Finding the pressure that gives GaInSbAs (Pmm2) a chosen volume per atom

Using PBE in VASP, we look for the pressure that brings the volume per atom of GaInSbAs (Pmm2) to 27.190 Å³, within 0.100 Å³. Runs are available at 0, 1.5, 3, 4.5 and 6 GPa and at no other setting, so the answer must be one of these.

Our first setting is 0 GPa. It gives 29.838 Å³. The value so far is too high. Since pressure lowers the volume per atom, we move to 3 GPa, which gives 28.183 Å³. A linear estimate from the last two runs points to about 4.8 GPa. We run at 4.5 GPa, the closest setting we have, and get 27.518 Å³. That brings us closer without reaching the target. We go further, to 6 GPa, which gives 26.929 Å³. We find no setting within the tolerance. The results for 4.5 GPa and 6 GPa enclose the target, 27.190 Å³, and 6 GPa lies closest at 26.929 Å³. Drawing a straight line between the two, we estimate the target at about 5.3 GPa.